# Finding the biaxial strain in the (0001) plane that gives WC (WC type) the wanted basal-plane Drude plasma energy

Our question is this: which biaxial strain in the (0001) plane brings the basal-plane Drude plasma energy of WC (WC type) to 3.455 eV, to within 0.010 eV? To find out, we run calculations with PBE in VASP 6.6.1. Only the settings 0, +1, +2 and +3 % can be used for the runs, so we have to pick from this list.

Our first run is at +1 %. It gives 3.275 eV. The result is too low, but a single run does not show which way to move. A second run at 0 % gives 3.176 eV. With a straight line through the two latest results, we expect the target near +2.8 %. The nearest setting we have is +3 %, and there we get 3.451 eV. This falls within the tolerance, so the search is finished.